**Determination of the biaxial strain in the (001) plane that yields a target in-plane stress in NaInO (P4/mmm)**

We determine the biaxial strain in the (001) plane at which the in-plane stress of NaInO (P4/mmm) reaches 1.6 GPa to within 0.2 GPa, using PBEsol calculations performed with GPAW. In the present work, only the settings -2.4, -1.2, +1.2 and +2.4 % were accessible to calculation.

We begin at −1.2 %, which gives −1.2 GPa. The current value is too low. As more stretching needs more tensile stress, the appropriate next setting is +1.2 %, for which the calculation returned 1.1 GPa. The change was in the correct direction yet insufficient. Continuing to +2.4 % yields 2.0 GPa. The search concludes without a suitable setting. Between the neighbouring settings +1.2 % and +2.4 % the result passes through the target of 1.6 GPa, yet neither value is within the tolerance. Of the two, +2.4 % comes closest, with 2.0 GPa, and a linear estimate places the target at roughly +1.9 %.